**The uniaxial stress of LiSbO2 (P4mm) as a function of strain along [110] under uniaxial stress**

The search concerns LiSbO2 (P4mm) and asks which strain along [110] under uniaxial stress brings its uniaxial stress to -3.1 GPa, within 0.3 GPa. The answer is obtained from rev-vdW-DF2 calculations in VASP. Calculations are available only at -1.6, -0.8, +0.8 and +1.6 %.

Starting at -0.8 %, the calculation gives -1.5 GPa.

So far the result is too high. It is known that more stretching needs more tensile stress. The search therefore moves to -1.6 %, and the result there is -3.0 GPa.

The value is thus close enough to the target of -3.1 GPa, and the search concludes.